### Finding the biaxial strain in its plane that gives SnSb2Te4 (single layer) the wanted band gap

Question: at which biaxial strain in its plane does SnSb2Te4 (single layer) reach a band gap of 0.41 eV, to within 0.01 eV? The answer comes from PBEsol calculations run in Quantum ESPRESSO 7.5. All geometries were relaxed with PBE first, and the values here were calculated on those. The available runs cover -1.2, 0, +1.2 and +2.4 %, and nothing in between or beyond.

At 0 %, the first result is 0.59 eV.

Too high so far. To see which way the value moves, we add a run at +1.2 %, which gives 0.51 eV.

A linear estimate from the last two runs points to about +2.7 %. We use +2.4 %, the closest setting available, and get 0.41 eV.

It is within the tolerance, so the search is done after three runs.